Which of 9 crystals that contain magnesium has a basal-plane Drude plasma energy of 5.72 eV, within 0.09 eV? The basal-plane Drude plasma energy is calculated with PBE in VASP, one candidate at a time. Earlier calculations give the volume per atom of each candidate, as listed below.

```
candidate  structure  volume per atom (Å³)
MgCd2Ag3       P-3m1                 19.09
MgAg       CsCl type                 18.53
LiMg2Ag3       P-3m1                 17.80
LiMg          P4/mmm                 20.18
Li2Mg         I4/mmm                 20.01
LiMg5          P-62m                 22.20
Mg2CdAg3       P-3m1                 18.75
Li5Mg          P-62m                 20.15
Li2MgAg3       P-3m1                 16.96
```

Earlier results for crystals that contain magnesium link volume per atom and basal-plane Drude plasma energy: where the volume per atom is larger, the basal-plane Drude plasma energy is mostly lower. This rule guides the search.

1. Li2MgAg3 comes first. Its basal-plane Drude plasma energy is 7.35 eV.
2. That is too high, so a crystal with a larger volume per atom comes next: Li5Mg, with 20.15 Å³. It gives 5.74 eV.

It is therefore the crystal that was sought, and no further candidates need checking.